Using PW91 in SIESTA 5.4.2, candidates from 10 crystals of space group Pmm2 are calculated one after the other until one has a band gap within 0.100 eV of 2.315 eV. No relaxation was part of these runs. The structures had already been relaxed with PBEsol. For guidance, the table gives the known mean atomic mass of every candidate.

| candidate | mean atomic mass (u) |
|---|---|
| Fe2Co3Pt | 80.59 |
| La4Mn3NiSi4 | 74.29 |
| Sr2TiSnO6 | 43.78 |
| SrZr2SnO6 | 48.48 |
| Mg2ZrSiO6 | 26.39 |
| ZrHfSiGe | 92.61 |
| GeSn3O8 | 46.40 |
| Ta3CN2 | 97.15 |
| Mg2ZrGeO6 | 30.85 |
| La4Mn3CoSi4 | 74.31 |

Among crystals of space group Pmm2, a higher mean atomic mass has mostly gone with a smaller band gap in earlier results, so the choice is made with that in mind.

La4Mn3CoSi4 is calculated first and gives 0.000 eV.

The result lies below the target, so the search moves to a lower mean atomic mass. Mg2ZrSiO6, at 26.39 u, gives 2.498 eV.

The linear estimate from the last two results is a mean atomic mass of about 29.90 u. Of the crystals left, Mg2ZrGeO6, at 30.85 u, is nearest, and it gives 2.516 eV.

The result for Mg2ZrGeO6 moved away from the target, against the rule of thumb, so mean atomic mass is not all that counts. The search goes on. With the value too high, Sr2TiSnO6 comes next for its higher mean atomic mass of 43.78 u, and it gives 2.320 eV.

The search ends with Sr2TiSnO6, which gives 2.320 eV, close enough to 2.315 eV.